Here I determine the share of Ge replaced by Sn at which Ge (diamond) reaches a lattice parameter a of 4.087 Å, within 0.030 Å, by calculation with PBE in the unnamed plane-wave code. For the calculations, I am limited to 0, 25, 50, 75 and 100 %.

At 50 % I obtain 4.397 Å. The value is above the target. To learn which direction lowers it, I run a second point at 25 % and get 4.233 Å.

From the last two points, a straight line gives roughly 3 %. The closest setting I can use is 0 %, and it gives 4.076 Å. That is close enough to the target of 4.087 Å, and I stop.